Calculations with rev-vdW-DF2 in VASP were used to determine at which biaxial strain in the (0001) plane the in-plane stress of W2Sn2Te3S5 (P3m1) comes to 1.586 GPa, within 0.200 GPa. Runs are available at -1, -0.5, +0.5 and +1 % and at no other settings, which means the setting in question can only be one of these.

The first run, at -0.5 %, gives -0.799 GPa. It is known that more stretching needs more tensile stress. With the current value too low, this pointed the search toward +1 %, and the run there gave 1.591 GPa. Since the value is within the tolerance, the search ends at this run, having used two runs in total.